Among 11 crystals that contain selenium, we look for a band gap of 1.2 eV, within 0.1 eV. One candidate at a time, SCAN calculations in VASP give the band gap. We relax the crystal structures with r2SCAN before these calculations.

We start from the mean atomic mass, already known for all candidates:

```
candidate    structure  mean atomic mass (u)
Zn3Cd2Te4Se        R3m                 101.0
MgSn2Pb3Se6       P3m1                 113.1
Cd4SeS3           C2/m                  78.1
Cd2SeS              C2                  84.0
VSe               Cmcm                  65.0
HfSn3Se8         I-42m                  97.2
Bi4TeSeO4         Cmmm                 110.6
Hg3TeSe2         P-3m1                 147.9
Zr3TiSe2O6          Pm                  48.0
BaSe         rock salt                 108.2
PtGeTeSe        P4/mmm                 118.6
```

Earlier results for crystals that contain selenium suggest a rule of thumb. If the mean atomic mass is higher, the band gap is mostly smaller, and this steers the search.

1. First comes MgSn2Pb3Se6, with a result of 0.2 eV.
2. The value falls short, and Cd4SeS3 (mean atomic mass 78.1 u, which is lower) comes next, giving 0.2 eV.
3. The result is too low. Next comes Zr3TiSe2O6, whose mean atomic mass is lower at 48.0 u, and it yields 1.2 eV.

This crystal meets the target of 1.2 eV, so the search ends after three runs.